Looking through crystals of four elements for a given formation energy

This entry records a search among 13 crystals of four elements for a formation energy of -1.88 eV/atom, within 0.07 eV/atom. I run PBEsol in VASP for one candidate at a time. The candidates and their mean atomic masses, which are already known:

| candidate | structure | mean atomic mass (u) |
|---|---|---|
| YAl2GaN4 | Cm | 33.58 |
| Hg3SnTe2Se2 | Pmmm | 141.70 |
| CoNiAsP | Pmm2 | 55.88 |
| Al2Ga3Sb3As2 | Imm2 | 77.83 |
| Ga2In2GeTe5 | R3m | 107.97 |
| Mn3CoIr2Ge6 | Cmmm | 87.00 |
| ZnPb2TeSe2 | Immm | 127.55 |
| LiLa2TaO6 | P2_1/c | 56.17 |
| Sc2ZnGeO6 | P4/mmm | 32.39 |
| NdFePO | P4/nmm | 61.76 |
| GaB4P2N3 | R3m | 21.69 |
| NbRuW2O8 | Cmmm | 57.47 |
| ZrHfTi2N4 | I-4m2 | 52.68 |

Earlier results for crystals of four elements show that those with a higher mean atomic mass mostly have a higher formation energy. I use this to guide the choice. I start with Ga2In2GeTe5, which gives -0.21 eV/atom. That is too high, so I take a crystal with a lower mean atomic mass: ZrHfTi2N4, with 52.68 u. It gives -1.92 eV/atom. I stopped here, since this crystal fits the target of -1.88 eV/atom.